Here, LDA calculations in CP2K 2026.2 locate the pressure that gives YAlInN3 (I4mm) a band gap of 0.858 eV to within 0.006 eV. Only the settings 0, 2.5, 5, 7.5 and 10 GPa are available for this search.

A first run at 0 GPa returns 0.890 eV.

The first result, from a setting at the end of the range, lies above the target. The remaining settings all lie on one side, and the search picks 2.5 GPa from them. This run returns 0.861 eV.

This lies within the tolerance, so the search stops here.